**Screening the density of states near the Fermi level of films that contain tungsten**

Among 17 films that contain tungsten, we seek one whose density of states near the Fermi level is 0.61 states/eV per atom within 0.03 states/eV per atom, calculating candidates one by one with PBE in VASP.

Values of the mean nearest-neighbour distance, known from earlier calculations, are given for each candidate in the table below.

```
candidate	crystal structure	film	mean nearest-neighbour distance (Å)
TaW2Mo2(010)	Fmm2	9.1 Å	2.71
IrW(001)	Pmma	9.7 Å	2.71
AlWCN(11-20)	P3m1	6.2 Å	1.92
WMo6(100)	C2/m	9.0 Å	2.58
NbWO4(010)	Cmmm	10.7 Å	1.98
W4Mo(110)	C2/m	8.5 Å	2.62
HfWC(11-20)	P3m1	6.2 Å	2.10
WSiGe(001)	Cmcm	11.6 Å	2.57
WMoC(001)	P2_1/c	9.1 Å	2.08
VWN2(10-10)	P-3m1	9.7 Å	2.05
TiW2(100)	Fmmm	9.5 Å	2.62
TaW(010)	Imma	9.1 Å	2.73
NbWMo(100)	Fmm2	6.4 Å	2.60
MgW(100)	Cmmm	6.7 Å	2.68
Ni2WMo2(100)	C2/m	4.0 Å	2.56
IrWO4(100)	Cmmm	6.6 Å	1.94
WSi2(100)	I4/mmm	4.8 Å	2.56
```

Within films that contain tungsten, those with a larger mean nearest-neighbour distance have mostly shown a higher density of states near the Fermi level in earlier results, and the selection follows this rule. The search opens with NbWO4(010), at 0.48 states/eV per atom. The value is too low, which points to a larger mean nearest-neighbour distance. The next candidate, WMoC(001) at 2.08 Å, gives 0.64 states/eV per atom. This is the crystal that matches 0.61 states/eV per atom, found after two runs.